To establish the biaxial strain in the (001) plane at which the in-plane stress of Ti3IrSi4 (Pm) equaled −0.87 GPa to within 0.20 GPa, a series of MACE-MPA-0 calculations was run in MACE. Only the settings -1, -0.5, +0.5 and +1 % were available for the calculations.

The starting point was −1 %, with a result of −1.95 GPa.

The next step followed from the fact that more stretching needs more tensile stress. Given that the value so far was too low, −0.5 % was evaluated and produced −0.96 GPa. With this value within the tolerance, the search ended.